## Finding the biaxial strain in the (10-10) plane at which AuPd (R-3m) reaches a target Fermi velocity

Here the task is to find which biaxial strain in the (10-10) plane gives AuPd (R-3m) a Fermi velocity of 5.083 ×10⁵ m/s, within 0.010 ×10⁵ m/s, and PBEsol calculations in VASP do the work. We're limited here, because the only settings available for a run are 0, +1.2, +2.4 and +3.6 %.

First we try 0 %. That gives 5.053 ×10⁵ m/s.

An extreme setting was tried first, and its value is too low. The search therefore moves to the remaining side, starting with +1.2 %, which yields 5.107 ×10⁵ m/s. What we end up with is a target, 5.083 ×10⁵ m/s, caught between 0 % and +1.2 %, two adjacent settings whose results both miss it by more than the tolerance. Of the two, +1.2 % comes closer, giving 5.107 ×10⁵ m/s, and a linear estimate between them places the target at about +0.7 %.